Among 12 crystals of space group C2/m, we look for one whose density is 6.839 g/cm³, allowing 0.300 g/cm³. Each candidate's density is calculated in turn using PBE in GPAW. The following list gives the known mean atomic mass for all candidates.

```
candidate	mean atomic mass (u)
BiSbTe2S	123.60
Na3HF2	18.00
Hf3GeO8	61.34
Pt2RhTe6	139.85
Ge6Te3Se2S	84.05
TaCu	122.25
Ta2As3P	102.94
ScBP2	29.43
Zn4Cu	65.01
SiGeSn2	84.53
Cd8Se5S3	86.89
Pd3Bi2Se2	127.88
```

Since earlier results for crystals of space group C2/m show that a higher mean atomic mass mostly comes with a higher density, we choose the next candidate with this in mind. The first candidate is Na3HF2, whose density comes out at 2.254 g/cm³. As this falls short, the next choice is Ge6Te3Se2S, whose mean atomic mass of 84.05 u is higher, and its result is 5.758 g/cm³. On a straight line through the last two points, the target corresponds to a mean atomic mass of about 104.43 u. We therefore take Ta2As3P, whose mean atomic mass of 102.94 u is the closest left, and obtain 9.594 g/cm³. A straight line through the last two results puts the target at a mean atomic mass of about 89.37 u. Of the candidates left, Cd8Se5S3 comes nearest with 86.89 u, and it gives 6.437 g/cm³. After four runs, the search stops without finding the crystal it was meant to find. The rule behind the search and the values obtained so far place the wanted mean atomic mass between 86.89 u and 102.94 u, but no remaining candidate has a mean atomic mass in that range. Of the crystals computed, Cd8Se5S3 came closest, with 6.437 g/cm³.